Using PBE in VASP, we went through 13 crystals of four elements one candidate at a time, looking for one with a minimum direct gap of 1.004 eV, within 0.080 eV. Earlier calculations give the formation energy for every candidate, as summarised in the following table.

```
candidate	structure	formation energy (eV/atom)
Zn3Cd2Hg3S8	P3m1	-0.47
Zr2AgSbO6	P4/mmm	-2.10
Mg4CdTe4S	Imm2	-0.85
SnPb2TeS2	I4mm	-0.41
Ba3HfTi2O9	P4/mmm	-3.21
Sr2ZrHfO6	P4/mcc	-3.36
K2Mg2BiSb	P4mm	-0.54
SiSn2PbO8	C2	-1.56
LuYV2O8	I-4m2	-3.07
Zn2CdSnO4	Amm2	-1.15
Ca4SnPbO8	P2/m	-2.32
NaAsSeS	R3m	-0.52
LaAl2BiO6	I-42m	-2.69
```

Earlier work on crystals of four elements shows that their formation energy and minimum direct gap mostly move in opposite directions: a higher formation energy tends to mean a smaller minimum direct gap. This informs our choice.

For Ba3HfTi2O9, the first candidate, we obtain 1.914 eV.

To bring the result down, we pick a crystal with a higher formation energy, namely Zr2AgSbO6 (−2.10 eV/atom), and obtain 1.115 eV.

This is too high, so we turn to a crystal with a higher formation energy: SiSn2PbO8, whose formation energy is −1.56 eV/atom. It gives 1.051 eV.

This meets the target of 1.004 eV within the tolerance, so the search ends with this crystal.